Finding the pressure that gives TlBiS2 (R-3m) the Poisson's ratio we want

Which pressure gives TlBiS2 (R-3m) a Poisson's ratio of 0.296, to within 0.002? We find out by calculating with PBEsol in VASP. The runs are limited to 0, 2, 4 and 6 GPa, and nothing in between.

The first run, at 0 GPa, gives 0.279. Starting at an end of the range, we get a value that is too low. That leaves one direction to search in. 4 GPa comes next and gives 0.309. The linear estimate from the last two runs puts the target at about 2.3 GPa. So we go to 2 GPa, the nearest setting we have, which gives 0.296. This one lands close enough to 0.296, inside the tolerance, and the search ends.